Using PBE in VASP 6.6.1, we calculate the shear modulus of 9 crystals that contain oxygen one at a time until one reaches 119.7 GPa, within 2.0 GPa. The following table gives the volume per atom of every candidate, as found in earlier calculations.

\begin{tabular}{lrr}
\hline
candidate & structure & volume per atom (Å³) \\
\hline
ZrTiPb2O6 & P4/mmm & 13.6 \\
MgHf2ZnO6 & R3 & 11.7 \\
AlGaCu2O4 & C2/m & 10.9 \\
HfSi2GeO8 & Pmmm & 9.8 \\
YCd4BiO4 & P4/mmm & 19.1 \\
Zr2SnPbO6 & P4/mmm & 14.6 \\
AlGa2InO6 & P-3m1 & 11.1 \\
TaAlO4 & Cmmm & 10.6 \\
Ir2RuWO8 & Cmmm & 11.1 \\
\hline
\end{tabular}

To decide which candidate to try, we rely on earlier results for crystals that contain oxygen, in which those with a larger volume per atom mostly have a lower shear modulus.

For the first candidate, MgHf2ZnO6, the calculation gives 83.8 GPa. That is too low, so the next candidate should have a smaller volume per atom: HfSi2GeO8, with 9.8 Å³, which gives 130.2 GPa. Taking the last two results as points on a straight line places the target at a volume per atom near 10.2 Å³. With 10.6 Å³, TaAlO4 is the nearest remaining candidate. It gives 120.1 GPa. This crystal satisfies the target of 119.7 GPa, which ends the search.